Calculations at the PBE level in VASP are used here to find, one by one, which of 14 crystals that contain sulfur has a mean nearest-neighbour distance of 2.9815 Å, within 0.0200 Å. Each candidate comes with a known mean atomic mass, listed here.

| candidate | mean atomic mass (u) |
|---|---|
| CoCuS2 (P-6m2) | 46.65 |
| MnMoCS (P-6m2) | 48.74 |
| Ge3SnTe2S2 (Pm) | 81.99 |
| Cd4TeSe2S (Pmm2) | 95.91 |
| Pb8Te3Se4S (P3m1) | 149.27 |
| Mg3Zn5Se7S (Pm) | 61.54 |
| Na2Sb2SeS3 (Imm2) | 58.08 |
| Fe3Se2S (P3m1) | 59.59 |
| Mg6SeS5 (P3m1) | 32.09 |
| Pb7SeS6 (R3m) | 122.98 |
| VS2 (I-42d) | 38.35 |
| MgZn6CdS8 (P-42m) | 49.09 |
| AgPb4Se4S4 (R3m) | 106.21 |
| Zn2HgSe2S (Imm2) | 86.89 |

Earlier results for crystals that contain sulfur show that those with a higher mean atomic mass mostly have a larger mean nearest-neighbour distance. This guides the choice among the candidates.

1. The first candidate is AgPb4Se4S4, with a mean nearest-neighbour distance of 2.6711 Å.
2. Too low. Next is Pb8Te3Se4S, whose mean atomic mass of 149.27 u is higher, with a result of 2.9836 Å.

Here the result is within the tolerance around the target 2.9815 Å, so this is the crystal sought.